Using PBEsol in VASP, we calculate the formation energy of one candidate after another from 11 crystals that contain magnesium until one comes within 0.1000 eV/atom of -1.1450 eV/atom.

The table below lists the mean nearest-neighbour distance of each candidate, taken from earlier calculations.

```
candidate     structure  mean nearest-neighbour distance (Å)
Mg3ZnTe4          P-43m                                 2.70
MgMn4CuO8         F-43m                                 1.94
Mg3AlGaO6           R3m                                 1.94
MgCd3Cu8          P-4m2                                 2.59
NaMg4Sc           F-43m                                 3.13
MgMn3Te4          P-43m                                 2.72
ThMg2       cubic Laves                                 3.17
Mg2Pb2SeS3         P3m1                                 2.59
MgAl2Cu            Cmcm                                 2.52
Mg6ZnO7          I4/mmm                                 2.10
MgCdSeS            Pmm2                                 2.50
```

Earlier results for crystals that contain magnesium show that those with a larger mean nearest-neighbour distance mostly have a higher formation energy. This guides the choice of the next candidate.

1. The search begins with MgMn3Te4, for which the calculation gives -0.1056 eV/atom.
2. The result is above the target. We therefore move to a smaller mean nearest-neighbour distance and take Mg6ZnO7 (2.10 Å), which gives -2.6204 eV/atom.
3. The last two results, taken on a straight line, point to a mean nearest-neighbour distance of about 2.46 Å. We therefore take MgCdSeS, whose mean nearest-neighbour distance of 2.50 Å is nearest, and obtain -0.9446 eV/atom.

The search ends here without a match. Judging by the results so far and the rule that guided the search, the crystal sought should have a mean nearest-neighbour distance between 2.10 Å and 2.50 Å, yet none of the candidates still untried falls in that range. The closest result was that of MgCdSeS, at -0.9446 eV/atom.